Which of 15 crystals that contain gallium has a band gap of 1.29 eV, within 0.07 eV? The band gap is calculated with PBE in VASP, one candidate at a time.

The table lists the mean nearest-neighbour distance of each candidate, taken from earlier calculations.

| candidate | mean nearest-neighbour distance (Å) |
|---|---|
| GaIn5As6 (Cm) | 2.600 |
| Sr2GaSbO6 (I4/m) | 2.127 |
| GaInBi2 (R-3m) | 3.035 |
| AlGa2Sb3 (Imm2) | 2.691 |
| V2GaP (P6_3/mmc) | 2.385 |
| Ga2In2SiO8 (C2/m) | 1.868 |
| MgGa2N2 (R-3m) | 2.082 |
| GaN (R-3m) | 1.765 |
| ZnAlGaSe4 (I-4) | 2.442 |
| Ga5In3SbAsP6 (Cm) | 2.457 |
| GaAlN2 (R3m) | 1.918 |
| Al5GaIn2As6N2 (Cm) | 2.225 |
| AlGaSe3 (R32) | 2.560 |
| AlGaAu (half-Heusler) | 2.644 |
| Al2GaInSb4 (P-42m) | 2.725 |

Earlier results for crystals that contain gallium show that those with a larger mean nearest-neighbour distance mostly have a smaller band gap. This guides the choice.

AlGaAu is calculated first and gives a band gap of 0.00 eV. The result falls short of the target. The next candidate should have a smaller mean nearest-neighbour distance, and MgGa2N2, at 2.082 Å, is chosen. It yields 1.40 eV. A straight line through the last two results puts the target at a mean nearest-neighbour distance of about 2.126 Å. Of the remaining candidates, Sr2GaSbO6 is nearest, with 2.127 Å. It gives 1.28 eV. This is the crystal sought. The search ends after three runs.